## Zr2TiO6 (Immm): pressure required for a target lattice parameter b

The task is to find the pressure that brings the lattice parameter b of Zr2TiO6 (Immm) to 4.9848 Å, within 0.0030 Å, with PET-OMat-S+D3(BJ) calculations in UPET 0.3.1. Runs could be performed at 0, 2.5, 5, 7.5 and 10 GPa and at no other settings.

Starting at 0 GPa, the result is 5.0004 Å.

It is known that pressure usually shortens the lattice parameters. As the current value is too high, the next run uses 2.5 GPa and gives 4.9842 Å.

This falls within the tolerance, which concludes the search.

An interpolation between the runs places exactly 4.9848 Å at about 2.41 GPa.